# Sifting through crystals of three elements in pursuit of a given minimum direct gap

Which of 11 crystals of three elements has a minimum direct gap of 0.995 eV, to within 0.040 eV? To find out, the minimum direct gap is calculated for one candidate at a time with r2SCAN in VASP 6.6.1. Before any of these values were calculated, the structures were relaxed using HSE06+D3.

For every candidate, the mean atomic mass is known in advance:

| candidate | structure | mean atomic mass (u) |
|---|---|---|
| Ca2Al2Se5 | P-3m1 | 58.78 |
| Bi2Te2Se | R-3m | 150.43 |
| AsOF | Cc | 36.64 |
| Sn4TeS7 | P3m1 | 68.91 |
| Al2Cd2Se5 | P-3m1 | 74.85 |
| SiBiTe3 | R-3 | 123.97 |
| H11C16N3 | P-1 | 8.18 |
| Mg2Al2Se5 | P-3m1 | 55.27 |
| Zn2Al2Se5 | P-3m1 | 64.40 |
| InGeTe3 | R-3 | 114.05 |
| Bi2TeSe2 | R-3m | 140.70 |

The choice is guided by what earlier results show for crystals of three elements: those with a higher mean atomic mass mostly have a smaller minimum direct gap.

1. First up is Mg2Al2Se5: its minimum direct gap comes out at 1.889 eV.
2. Since the value is above the target, a crystal with a higher mean atomic mass comes next. Al2Cd2Se5, whose mean atomic mass is 74.85 u, yields 1.045 eV.
3. To bring the value down, the next choice has a higher mean atomic mass: InGeTe3, at 114.05 u, giving 1.034 eV.

With that result, the search has found its crystal, after three runs.